**Adjusting the thickness of a film with (010) faces to reach a set mean nearest-neighbour distance in ZrTa (Cmmm)**

The aim was to find the thickness of a film with (010) faces for which ZrTa (Cmmm) has a mean nearest-neighbour distance of 2.922 Å, to a tolerance of 0.001 Å. Calculations were carried out with EAM in LAMMPS 22 Jul 2025. Runs are available at 7.2, 9.5, 11.9 and 14.3 Å and at no other settings.

We began at 11.9 Å, which yielded 2.913 Å.

With the value too low and only one run available, the direction was uncertain, so a second calculation was carried out at 7.2 Å. It gave 2.896 Å.

The last step moved in the wrong direction, so the next calculation was made on the other side, at 14.3 Å. It gave 2.922 Å.

The result is within the tolerance, and no further runs were needed. In total the search took three runs.